Screening crystals of four elements for a specified longitudinal speed of sound

Which of 11 crystals of four elements has a longitudinal speed of sound of 6.24 km/s, within 0.10 km/s? The longitudinal speed of sound is calculated for one candidate at a time with MACE-MPA-0 in MACE. Previously calculated mean nearest-neighbour distance for each candidate:

| candidate | mean nearest-neighbour distance (Å) |
|---|---|
| Ba2TaAlO6 (Fm-3m) | 2.1690 |
| LiGaPb2O6 (P-31m) | 2.0874 |
| MgZn3Cd2O6 (C2) | 2.0364 |
| LaLuBiAs (R3m) | 3.0171 |
| HgSnPb2Te4 (P2/m) | 3.1642 |
| Re3MoSb2S4 (Pm) | 2.4418 |
| AlGa2BSb4 (Cm) | 2.4997 |
| CoNiMoSi6 (Imm2) | 2.3536 |
| Si14Ge4SnC (P1) | 2.2745 |
| NaSrIn3P4 (P-43m) | 2.6660 |
| MnFe2Co2Ni7 (P2/m) | 2.4945 |

The choice follows a trend seen in earlier results for crystals of four elements: where the mean nearest-neighbour distance is larger, the longitudinal speed of sound is mostly lower. First calculated: LaLuBiAs, at 3.55 km/s. To bring the value up, Si14Ge4SnC is taken next, with a smaller mean nearest-neighbour distance of 2.2745 Å. It gives 6.04 km/s. The straight line through the last two results reaches the target at a mean nearest-neighbour distance of about 2.2149 Å, and Ba2TaAlO6 (2.1690 Å) is closest among those left. It gives 6.21 km/s. This is the crystal that was looked for, after three runs.